**Identifying a crystal with a given minimum direct gap among crystals that contain tin**

Which of 12 crystals that contain tin has a minimum direct gap of 0.482 eV (tolerance 0.100 eV)? Candidates are evaluated sequentially with PBE in GPAW 26.7.0. Previously calculated volumes per atom for all candidates are as follows.

| candidate | structure | volume per atom (Å³) |
|---|---|---|
| OsSnS | Pmn2_1 | 18.470 |
| SnPbO3 | P4mm | 14.171 |
| ZrHfSnO6 | P3m1 | 11.130 |
| SrTi2SnO6 | P4mm | 13.412 |
| Cs2Sn2I3Br3 | Pmmm | 45.688 |
| SnClF | P4/nmm | 20.317 |
| BaAg2SnSe4 | I222 | 29.521 |
| GeSnSb4Se8 | Cm | 29.132 |
| MgCd2SnO4 | P4mm | 15.322 |
| SnF2 | fluorite | 17.014 |
| MoSnH2O6 | R-3 | 9.063 |
| HfGe2SnO8 | I-4 | 10.724 |

The selection is guided by earlier results for crystals that contain tin: in these, the minimum direct gap mostly falls as the volume per atom rises.

The search starts with SrTi2SnO6: 2.271 eV. Since the result is too high, the next candidate has a larger volume per atom. BaAg2SnSe4, with 29.521 Å³, gives 0.415 eV. This crystal is therefore identified as the one sought, and no further candidates are examined.